The question is at which pressure the lattice parameter c of KNbO3 (R3m) reaches 6.85 Å, within 0.01 Å. I answer it with PET-OMAD-S calculations in UPET. Runs are available only at 0, 2, 4 and 6 GPa.

My first setting was 0 GPa, which gives 6.95 Å. The value so far is too high. Since pressure usually shortens the lattice parameters, I moved to 2 GPa, which gave 6.92 Å.

From the last two runs, a linear estimate points to about 6.7 GPa, so I chose 6 GPa as the nearest available setting. It gives 6.85 Å. That is within tolerance, so I stopped there.